The question is which of 12 films with (001) faces that contain zirconium has a density of states near the Fermi level of 1.96 states/eV per atom, within 0.02 states/eV per atom. The density of states near the Fermi level is calculated with PBE in Quantum ESPRESSO, one candidate at a time.

Earlier calculations give the mean nearest-neighbour distance for each candidate, as shown below.

| candidate | crystal structure | film | mean nearest-neighbour distance (Å) |
|---|---|---|---|
| Zr2HfN3(001) | Immm | 19.4 Å | 2.236 |
| ZrHfN2(001) | I4_1/amd | 9.1 Å | 2.211 |
| Zr(001) | fcc | 6.8 Å | 3.102 |
| ZrTiSi4(001) | – | 9 Å, Zr at the surface | 2.564 |
| ZrTi2N3(001) | Immm | 4.6 Å | 2.129 |
| ZrTa2C3(001) | – | 13 Å, Zr at the surface | 2.234 |
| ZrHf2Si3(001) | – | 8 Å, Zr at the surface | 2.559 |
| Zr2TiC3(001) | Immm | 14.6 Å | 2.226 |
| Zr3Ti2C5(001) | – | 12 Å, Ti at the surface | 2.204 |
| ZrN(001) | rock salt | 13.8 Å | 2.243 |
| Zr2Ta3C5(001) | – | 11 Å, Zr at the surface | 2.234 |
| ZrTe(001) | Pnma | 10.6 Å | 2.881 |

In earlier results for films with (001) faces that contain zirconium, the mean nearest-neighbour distance and the density of states near the Fermi level mostly rise together, and this relation guided which candidate came next. The initial candidate, ZrN(001), has a calculated density of states near the Fermi level of 0.31 states/eV per atom. This is too low, so a crystal with a larger mean nearest-neighbour distance is taken next: Zr(001), with a mean nearest-neighbour distance of 3.102 Å. It gives 1.95 states/eV per atom. Its result meets the target of 1.96 states/eV per atom within the tolerance, which identifies it as the crystal sought.